For a set of 12 crystals that contain hafnium, the task is to find one with a maximum zone-centre phonon frequency without LO shift of 480.02 cm⁻¹, within 20.00 cm⁻¹. Candidates are calculated one by one with MACE-MPA-0 in MACE.

Earlier calculations provide the mean nearest-neighbour distance of each candidate, as listed below.

| candidate | mean nearest-neighbour distance (Å) |
|---|---|
| Hf2NbSiC4 (P3m1) | 2.05 |
| HfTaPb2O6 (P4/mmm) | 2.22 |
| HfCoNiSi2 (C2/m) | 2.37 |
| Hf3V2 (P3m1) | 2.81 |
| HfZnTl2S4 (C2/m) | 2.63 |
| HfNb3 (P2/m) | 2.85 |
| Hf2VWO8 (C2/m) | 2.04 |
| ZrHfB2 (P4/mmm) | 2.44 |
| HfTiSi4 (Amm2) | 2.53 |
| Zr7HfN8 (C2/m) | 2.28 |
| HfTiCN (P3m1) | 2.21 |
| Sr2HfSnO6 (Fm-3m) | 2.23 |

For crystals that contain hafnium, earlier results show that a larger mean nearest-neighbour distance mostly goes with a lower maximum zone-centre phonon frequency without LO shift, and the choice of candidates followed this trend.

The first candidate is ZrHfB2, and its maximum zone-centre phonon frequency without LO shift comes out as 338.82 cm⁻¹.

Because this is too low, we move to a smaller mean nearest-neighbour distance and calculate Sr2HfSnO6, whose mean nearest-neighbour distance is 2.23 Å. This gives 789.19 cm⁻¹.

A straight line through the last two results puts the target at a mean nearest-neighbour distance of about 2.37 Å. Of the remaining candidates, HfCoNiSi2 comes nearest (2.37 Å), and it gives 478.49 cm⁻¹.

The result matches the target of 480.02 cm⁻¹ within the tolerance, so this crystal is the one sought.